At which pressure does the minimum direct gap of AlBSbP (P3m1) come to 1.716 eV, within 0.020 eV? Calculations with r2SCAN in GPAW are used to answer this. The available settings are limited to 0, 3, 6, 9 and 12 GPa.

A first run at 0 GPa yields 1.443 eV.

Starting from an extreme setting gave a value that is too low. That leaves settings on one side only, and the next run, with 6 GPa, gives 1.636 eV.

A straight line through the last two runs reaches the target at about 8.5 GPa. The nearest available setting is 9 GPa, which gives 1.714 eV.

The value falls inside the tolerance, which ends the search.